The mean nearest-neighbour distance of Al2PtIr (P4/mmm) as a function of biaxial strain in the (001) plane

For Al2PtIr (P4/mmm), the biaxial strain in the (001) plane is sought at which the mean nearest-neighbour distance equals 2.643 Å within a tolerance of 0.001 Å. The mean nearest-neighbour distance is calculated with PBE using VASP. Calculations are available only at 0, +1, +2 and +3 %.

Starting at +3 %, the calculation gives 2.648 Å.

Stretching a crystal usually moves its atoms apart, as is known. As the value so far is too high, the search continues with +1 %, which produces 2.643 Å. This lies within the tolerance, and no further runs are required.